Matching a required surface energy among films that contain indium

Which of 15 films that contain indium has a surface energy of 0.552 J/m², within 0.030 J/m²? The surface energy is calculated with SevenNet-0 in SevenNet 0.13.0, one candidate at a time. Earlier calculations give the mean nearest-neighbour distance of each candidate:

\begin{tabular}{lrrr}
\hline
candidate & crystal structure & film & mean nearest-neighbour distance (Å) \\
\hline
AlInCu2O4(11-20) & P-3m1 & 4.6 Å & 1.87 \\
GaIn2P3(100) & Imm2 & 6.1 Å & 2.43 \\
ScInSe2(11-20) & R3m & 5.7 Å & 2.66 \\
LaInO(100) & P4/nmm & 8.1 Å & 2.52 \\
GaInP2(11-20) & R-3m & 3.7 Å & 2.44 \\
GaInO3(100) & C2/m & 12.9 Å & 1.93 \\
In3Sb2P(010) & Imm2 & 13.4 Å & 2.68 \\
InTe(001) & rock salt & 9.4 Å & 3.03 \\
ScIn2Cu3O6(010) & C2/m & 14.8 Å & 1.91 \\
In3SbAsP(100) & Imm2 & 8.9 Å & 2.65 \\
InCuO2(11-20) & R-3m & 10.1 Å & 1.92 \\
Al2GaInP4(11-20) & P3m1 & 7.8 Å & 2.37 \\
KIn2AgSe2(11-20) & P-3m1 & 4.1 Å & 2.77 \\
InN(11-20) & wurtzite & 7.1 Å & 2.12 \\
In2SiSnO7(010) & Cm & 13.3 Å & 1.85 \\
\hline
\end{tabular}

The search is guided by a trend seen in earlier results for films that contain indium: where the mean nearest-neighbour distance is larger, the surface energy is mostly lower. For the first candidate, Al2GaInP4(11-20), the surface energy comes out as 0.616 J/m². The value is too high. With a larger mean nearest-neighbour distance of 2.44 Å, GaInP2(11-20) is next and gives 0.385 J/m². The result is too low. A crystal with a smaller mean nearest-neighbour distance follows, GaIn2P3(100) at 2.43 Å, and gives 0.565 J/m². This is the crystal that was looked for, and the search stops here.